At which biaxial strain in the (0001) plane does the in-plane stress of Zr5C2N3 (R-3m) come to -6.51 GPa, within a tolerance of 1.00 GPa? This is established through calculations with PBEsol using Quantum ESPRESSO 7.5. The set of permitted settings comprises -2.4, -1.2, +1.2 and +2.4 % and nothing beyond these.

An initial calculation at +2.4 % yields 11.62 GPa. It is known that more stretching needs more tensile stress. As the value at this stage is too high, the search proceeds to +1.2 %, which gives 6.04 GPa. A straight line through the last two runs reaches the target at about -1.5 %. The nearest available setting is -1.2 %, which gives -6.47 GPa. The value falls within the accepted tolerance, which brings the search to an end after three runs.